This section concerns the pressure needed for the mean nearest-neighbour distance of InAs (zinc blende) to reach 2.5579 Å, within a tolerance of 0.0020 Å. I ran LDA calculations in GPAW at successive settings. Calculations can be carried out only at the following settings: 0, 1, 2, 3 and 4 GPa.

The initial calculation at 0 GPa resulted in 2.6061 Å. Given that pressure usually brings the atoms closer together, and that the value so far was too high, the appropriate next setting was 1 GPa. At this setting I found 2.5923 Å.

The value moved toward the target without reaching it. I therefore continued to 2 GPa and obtained 2.5797 Å. From a linear estimate through the last two points, the target should lie at roughly 3.7 GPa. I chose 4 GPa as the nearest available setting, which gave 2.5568 Å. This is close enough to 2.5579 Å to fall within the tolerance, so no further runs were needed.

Below, each of the runs described above appears in the order in which I performed it.

| pressure (GPa) | mean nearest-neighbour distance (Å) |
|---|---|
| 0 | 2.6061 |
| 1 | 2.5923 |
| 2 | 2.5797 |
| 4 | 2.5568 |